# BP (zinc blende): setting the density with the share of B replaced by Al

At what share of B replaced by Al does the density of BP (zinc blende) come to 2.84 g/cm³, within 0.04 g/cm³? Calculations with r2SCAN in VASP answer this. The available settings are limited to 0, 25, 50, 75 and 100 %.

We start at 100 % and get 2.35 g/cm³. The first run already used a setting at one end of the range, and its result came out too low. That leaves only the settings on one side, so the next run uses 50 %, which gives 2.61 g/cm³. From a straight line through the previous two runs, the estimate is about 6 %. The next run is at 0 %, as near to it as we can get, giving 2.98 g/cm³. Drawing a straight line through the last two results, we expect the target near 19 %. We take the closest available setting, 25 %, and get 2.76 g/cm³. The target of 2.84 g/cm³ sits between the results for 0 % and 25 %, two neighbouring settings, but neither comes within the tolerance. The search therefore ends with no setting found. The closer result belongs to 25 % at 2.76 g/cm³, and a straight line between the two gives about 16 % as the point where the target would be met.

For reference, here are all of these runs again, in the order they were carried out.

| share replaced (%) | density (g/cm³) |
|---|---|
| 100 | 2.35 |
| 50 | 2.61 |
| 0 | 2.98 |
| 25 | 2.76 |